## Search among crystals that contain arsenic for a given band gap

Goal: a band gap of 0.309 eV, within 0.050 eV, among 14 crystals that contain arsenic. One candidate per run, calculated with LDA in GPAW. Geometries were relaxed with PBEsol in a preceding step. The mean atomic mass is available for all candidates beforehand:

| candidate | mean atomic mass (u) |
|---|---|
| Ga6AsP5 (P3m1) | 54.01 |
| Ga3InSb2As2 (Pm) | 89.67 |
| AlInSbAs (P3m1) | 84.62 |
| Al2In3SbAs4 (Cm) | 81.99 |
| Al2In3As5 (Imm2) | 77.30 |
| Al2SbAs (P3m1) | 62.66 |
| Ba2TaAsO6 (Pmm2) | 62.65 |
| Ge6BiAs (R3m) | 89.96 |
| AlGa3InAs5 (C2) | 72.56 |
| AgPbAs (P4_2/mmc) | 130.00 |
| GaInAsN (Pmm2) | 68.37 |
| Al3BiAs2 (Imm2) | 73.30 |
| Al4GaInAs6 (P3m1) | 61.83 |
| As2O5 (Fdd2) | 32.83 |

For crystals that contain arsenic, the band gap is mostly smaller where the mean atomic mass is higher, according to earlier results. The next candidate is chosen on this basis.

1. The first candidate is As2O5, with a band gap of 2.123 eV.
2. Too high. A candidate with a higher mean atomic mass is next, Ge6BiAs (89.96 u), which gives 0.000 eV.
3. From a straight line through the last two runs, the target lies near a mean atomic mass of 81.64 u. Al2In3SbAs4 (81.99 u) is nearest among the rest and gives 0.155 eV.
4. Linear estimate: mean atomic mass of about 74.07 u. Nearest remaining candidate: Al3BiAs2 (73.30 u), giving 0.470 eV.
5. The linear estimate from the last two results is a mean atomic mass of about 77.74 u. The closest candidate left is Al2In3As5, at 77.30 u, which gives 0.294 eV.

The crystal therefore meets the target 0.309 eV, which completes the search.